# Screening crystals that contain bismuth for a set value of minimum direct gap

The task is to find, among 12 crystals that contain bismuth, one with a minimum direct gap of 0.95 eV within 0.10 eV. The minimum direct gap is calculated with r2SCAN in the unnamed plane-wave code, candidate by candidate.

The table lists the mean nearest-neighbour distance of each candidate as obtained in earlier calculations.

```
candidate  structure  mean nearest-neighbour distance (Å)
CaMgBiF       P4/nmm                                2.668
CaZnBiF       P4/nmm                                2.595
LiHf2BiO6     P4/mmm                                2.195
KZr2BiO6        C2/m                                2.098
InBiF4          Cmmm                                2.330
Li3Bi          Fm-3m                                2.902
Rb3K3Bi2       P-6m2                                3.691
Ba2TaBiO6       I4/m                                2.187
GaBiO3          Pcca                                1.917
CaCdBiF       P4/nmm                                2.711
LaAl2BiO6      P-3m1                                1.960
Sc2AlBiO6      P-6m2                                2.035
```

Among crystals that contain bismuth, a larger mean nearest-neighbour distance has mostly gone with a smaller minimum direct gap in earlier results, and the choice follows this.

Starting with KZr2BiO6, we obtain a minimum direct gap of 3.56 eV. This is too high, so next is a crystal with a larger mean nearest-neighbour distance: Rb3K3Bi2, with 3.691 Å. It gives 0.35 eV. The result is below the target, so the next candidate has a smaller mean nearest-neighbour distance. Li3Bi, at 2.902 Å, gives 1.56 eV. With all three runs done, the search has not reached its target of 0.95 eV. The mean nearest-neighbour distance sought should fall between 2.902 Å and 3.691 Å, as the results and the search rule indicate, but the untried candidates all lie outside that range. The closest value, 0.35 eV, belongs to Rb3K3Bi2.